### Finding the biaxial strain in the (0001) plane that gives Mg2AsCl (P3m1) a target band gap

For Mg2AsCl (P3m1), we search for the biaxial strain in the (0001) plane that gives a band gap of 1.457 eV within 0.008 eV, using PBE+D3(BJ) in SIESTA 5.4.2. Runs exist only at the following settings: -2.4, -1.2, 0, +1.2 and +2.4 %.

The first run, at 0 %, gives 1.367 eV.
Since the value is too low and one run gives no direction, the next run goes to +2.4 %. It returns 1.480 eV.
The runs at 0 % and +2.4 % enclose the target. A run at +1.2 %, between the two, yields 1.440 eV.
No setting meets the target. The results at +1.2 % and +2.4 %, two neighbouring settings, bracket 1.457 eV, but neither lies within the tolerance. The closest is +1.2 %, with 1.440 eV, and a straight line between the two results reaches the target at about +1.7 %.